**Tuning the band gap of ZrAsBr (single layer) through the biaxial strain in its plane**

The band gap of ZrAsBr (single layer) should come to 1.787 eV, within 0.010 eV. I searched for the biaxial strain in its plane that does this, using PBEsol in VASP. We can only run it at 0, +1, +2 and +4 %.

At +1 %, the result was 1.737 eV. The value was too low. With one point I didn't know the direction, so I tried 0 %. That gave 1.632 eV.

That step made it worse. I tried +4 % on the opposite side. The result was 1.853 eV. Drawing a straight line through the last two points gives about +2.8 %. The closest I could run was +2 %, which gave 1.790 eV. This lies within the tolerance of the target. The search took four runs.